At which biaxial strain in the (001) plane does the volume per atom of HfO2 (I4_1/amd) come to 13.926 Å³, within 0.010 Å³? To answer this, r2SCAN calculations are run in VASP 6.6.1 at several settings. Calculations are possible at -1, -0.5, 0, +0.5 and +1 %. Settings in between these values are not covered.

The starting point is 0 %, and the result there is 13.819 Å³. Because stretching a crystal usually gives it more volume, and the value so far is too low, the workflow moves to +0.5 %. This run gives 13.871 Å³.

The last two results define a straight line that reaches the target at about +1.03 %. Since the closest setting available is +1 %, the next run uses it and gives 13.928 Å³. This result is within the tolerance, so the search ends here.